Which of the crystals of four elements has the wanted effective hole mass?

This search looks among 11 crystals of four elements for an effective hole mass of 0.77 mₑ within 0.10 mₑ. Candidates are taken one by one, and each is calculated with PW91 in GPAW. The atomic positions and cell shapes had already been relaxed with r2SCAN, not with the method used for these calculations. Earlier calculations provide the minimum direct gap of all candidates, listed here.

\begin{tabular}{lr}
\hline
candidate & minimum direct gap (eV) \\
\hline
Y2ScInN4 (Cm) & 1.352 \\
MgZnCd4S6 (P3m1) & 1.366 \\
Zn4TeSeS2 (Cm) & 0.912 \\
CaMg2CdS4 (Cm) & 2.571 \\
CaMg2CdO4 (Cm) & 2.010 \\
Al2GaSb2As (Imm2) & 0.541 \\
Cd4TeSeS2 (Cm) & 0.397 \\
MgZnSi2As4 (I-4) & 1.130 \\
Na2YAgBr6 (Fm-3m) & 3.040 \\
GeSn2Te2Se (P3m1) & 0.431 \\
Cs2SrV4O12 (P4/mmm) & 2.599 \\
\hline
\end{tabular}

Among crystals of four elements, a larger minimum direct gap has mostly gone with a larger effective hole mass in earlier results. This guides which candidate to try next.

First, CaMg2CdO4 is calculated, with a result of 2.58 mₑ.

Because the last result is too high, the next choice is Cd4TeSeS2, a crystal with a smaller minimum direct gap (0.397 eV). It gives 0.21 mₑ.

From a straight line through the two most recent results, the target corresponds to a minimum direct gap of about 0.778 eV. The closest remaining crystal is Zn4TeSeS2 (0.912 eV), with a result of 0.31 mₑ.

The result is too low. Going to a larger minimum direct gap leads us to MgZnCd4S6 (minimum direct gap 1.366 eV), with a result of 0.46 mₑ.

After four runs, we stop the search without having found the crystal we were looking for. The rule we followed, together with the values obtained so far, places the wanted minimum direct gap between 1.366 eV and 2.010 eV. No candidate left on the list lies in that interval. The nearest value we obtained was 0.46 mₑ, for MgZnCd4S6.